## Finding the pressure that gives Rh (fcc) a target product of resistivity and mean free path

The product of resistivity and mean free path of Rh (fcc) should come to 3.138 ×10⁻¹⁶ Ω m², within 0.005 ×10⁻¹⁶ Ω m². Runs with r2SCAN in the unnamed code search for the pressure that gives it. We can run at 0, 5, 10 and 15 GPa only.

First run at 0 GPa: 3.236 ×10⁻¹⁶ Ω m². Because the first run already sits at the end of the available range and its result is too high, the search continues on the one remaining side with 10 GPa, which yields 3.169 ×10⁻¹⁶ Ω m².

A straight line through the last two runs reaches the target at about 14.6 GPa. The nearest available setting, 15 GPa, gives 3.139 ×10⁻¹⁶ Ω m². With this result inside the tolerance, the search is complete.